Matching a wanted maximum gap near the Fermi level among point defects in crystals that contain aluminium

Candidate by candidate, PBEsol calculations in VASP test 15 point defects in crystals that contain aluminium for a maximum gap near the Fermi level within 0.090 eV of 1.010 eV.

From earlier calculations, the distance to the site's neighbours of each candidate is known. The values are as follows.

```
candidate,crystal structure,defect,mean distance to neighbours (Å)
VAlC2,R3m,"Pb-doped, cell of 28 atoms",2.22
GaAlAs2,F-43m,12.5% Sn,2.63
AlGa5N6,Cm,"P-doped, cell of 36 atoms",2.21
Al2O3,C2/m,8.33% F,1.95
InAlN2,Cm,6.25% O,2.09
AlInO3,R32,"N-doped, cell of 40 atoms",2.05
Al3Ga2InAs6,Cm,"Sn-doped, cell of 24 atoms",2.65
GaAlSb2,Pmc2_1,"Si-doped, cell of 32 atoms",2.62
Al2Ga3N5,Cm,10% O,2.00
Al2GaBP4,Pmm2,"Si-doped, cell of 32 atoms",2.34
AlInS3,R-3,"Si-doped, cell of 30 atoms",2.37
Al2CdS4,I-4,"Si-doped, cell of 35 atoms",2.18
AlGa2InAs4,Pm,6.25% Se,2.61
Al3SbAs2,Imm2,"Te-doped, cell of 30 atoms",2.73
Al2SbAs,P-4m2,"Cd-doped, cell of 32 atoms",2.68
```

Among point defects in crystals that contain aluminium, a larger distance to the site's neighbours mostly goes with a smaller maximum gap near the Fermi level, according to earlier results. The search uses this to pick its next candidate.

The search starts with GaAlAs2 with 12.5% Sn. Its maximum gap near the Fermi level is 0.644 eV. That is too low, so we pick a crystal with a smaller distance to the site's neighbours: AlGa2InAs4 with 6.25% Se, with 2.61 Å. It gives 0.222 eV. The result for AlGa2InAs4 with 6.25% Se moves away from the target, against the rule of thumb, so the distance to the site's neighbours is not all that counts. The search continues. To raise the value, we try Si-doped AlInS3, with a distance to the site's neighbours of 2.37 Å, which is smaller. It returns 0.955 eV. This is the crystal the search is after, found after three runs.